## Matching a chosen Debye temperature within a set of crystals of three elements

Goal of this workflow: among 10 crystals of three elements, find one whose Debye temperature is within 10.0 K of 251.1 K. The candidates are calculated one at a time in UPET at the PET-OMat-S level. From earlier calculations, the mean nearest-neighbour distance of every candidate is already known:

```
candidate  structure  mean nearest-neighbour distance (Å)
SiGe2Sn        P-4m2                               2.5152
Co2NiPt         Cmmm                               2.5569
CoCuAg2         Pmm2                               2.6768
GaFe2P          P2_1                               2.2474
In2CdS4       spinel                               2.5954
HfPdBi          I4mm                               2.9108
Co4WMo         F-43m                               2.4678
FeCo2Pd       P4/mmm                               2.5878
Hf3V2N5         Immm                               2.1612
CoCu2Ag        P-6m2                               2.5580
```

Earlier results for crystals of three elements show that those with a larger mean nearest-neighbour distance mostly have a lower Debye temperature. This guides which candidate to try next.

Our first calculation is for Hf3V2N5, with a result of 506.3 K. We need to come down, so we try In2CdS4, whose mean nearest-neighbour distance of 2.5954 Å is larger. The calculation gives 250.4 K. Since the value is within the tolerance, this is the crystal the search was meant to find.